Looking through crystals of three elements for a given effective electron mass

The question is which of 10 crystals of three elements reaches an effective electron mass of 0.136 mₑ within 0.010 mₑ. Each candidate gets its own r2SCAN+rVV10 calculation in VASP. Before these calculations I relaxed the structures with PBEsol. I list the band gap of each candidate here, as known from earlier calculations.

| candidate | structure | band gap (eV) |
|---|---|---|
| Li8Se3S | Pm-3m | 3.4 |
| LaAlO3 | Imma | 4.3 |
| AlIn4P5 | R3m | 1.4 |
| Rb3Ca2Cl7 | I4/mmm | 5.6 |
| HfSnO4 | I4_1md | 2.9 |
| HfSnO4 | P2_1/m | 3.3 |
| AlAgTe2 | I-42d | 1.7 |
| Si3Ge3N8 | C2 | 3.5 |
| In4AsP3 | P3m1 | 0.8 |
| Al5GaN6 | P3m1 | 4.0 |

Among crystals of three elements, a larger band gap has mostly gone with a larger effective electron mass in earlier results, so I let that guide which candidate to try. For Rb3Ca2Cl7, the first candidate, I get 0.450 mₑ. The result is too high. Next is HfSnO4 (I4_1md), whose band gap is smaller at 2.9 eV, and it gives 0.342 mₑ. That is too high, so I take a crystal with a smaller band gap: AlIn4P5, with 1.4 eV. It gives 0.107 mₑ. Drawing a straight line through the two most recent results, the target corresponds to a band gap of roughly 1.6 eV. Of the candidates left, AlAgTe2 (1.7 eV) is nearest, and its result is 0.135 mₑ. So this is the one, found after four runs.